A search among crystals that contain scandium for a chosen volume per atom

We look among 11 crystals that contain scandium for one with a volume per atom of 19.0 Å³, within 0.4 Å³. The volume per atom is calculated with PBE in VASP 6.6.1, one candidate after another.

For every candidate we already know the mean atomic mass, as given in the following table.

| candidate | mean atomic mass (u) |
|---|---|
| ScAl2RuO6 (R3) | 29.60 |
| Sc2AlIn3N6 (Fmmm) | 45.45 |
| ScAlBN3 (P3m1) | 20.79 |
| Y2ScZn8In (Pmm2) | 71.72 |
| Sc7InN8 (Cmmm) | 33.85 |
| Sc2GaIn3N6 (P4mm) | 49.01 |
| ScAlCo (Amm2) | 43.62 |
| YSc2BiO6 (P-3m1) | 48.38 |
| ScTaGe3Pb (C2) | 108.50 |
| LuScGa2O6 (P-3m1) | 45.54 |
| ScBO3 (R-3c) | 20.75 |

For crystals that contain scandium, earlier results indicate that the volume per atom is mostly larger where the mean atomic mass is higher. The choice of candidates follows this trend. The search opens with ScAl2RuO6, which gives 10.1 Å³. This is too low, so the next candidate should have a higher mean atomic mass. We take Y2ScZn8In, with a mean atomic mass of 71.72 u, and obtain 19.1 Å³. This value lies within the tolerance of the target, so this crystal is the one we were looking for.